## Screening crystals that contain antimony for a target entropy at 298 K

Here we search 13 crystals that contain antimony for an entropy at 298 K of 44.3 J/(K·mol of atoms), allowing 0.7 J/(K·mol of atoms) either way. Every calculation is a PET-OMAD-S run in UPET, made for one candidate before moving on. The table below gives the volume per atom of each candidate, taken from earlier calculations.

| candidate | structure | volume per atom (Å³) |
|---|---|---|
| Ga2SbAs | P3m1 | 25.6 |
| LuNiSb | half-Heusler | 19.9 |
| GaSb | zinc blende | 28.5 |
| Li3Sb | Fm-3m | 17.0 |
| Al4SbAs3 | P-43m | 24.4 |
| Li9BiSb2 | Immm | 17.5 |
| LiMgSb | half-Heusler | 23.9 |
| BeSnSb2 | I-42d | 27.5 |
| Ga3SbAs2 | I-4m2 | 24.6 |
| InSb | wurtzite | 34.6 |
| MoSb | WC type | 19.1 |
| LiSbTe2 | R-3m | 27.3 |
| V3Sb | Pm-3n | 14.4 |

Previous results for crystals that contain antimony suggest that a larger volume per atom generally accompanies a higher entropy at 298 K. The choice of candidate is guided by this. The first candidate is Ga2SbAs, whose entropy at 298 K comes out at 36.9 J/(K·mol of atoms). Since the value is too low, we choose InSb, with a larger volume per atom of 34.6 Å³, and obtain 44.9 J/(K·mol of atoms). So this is the crystal we were seeking, and no further candidates need be examined.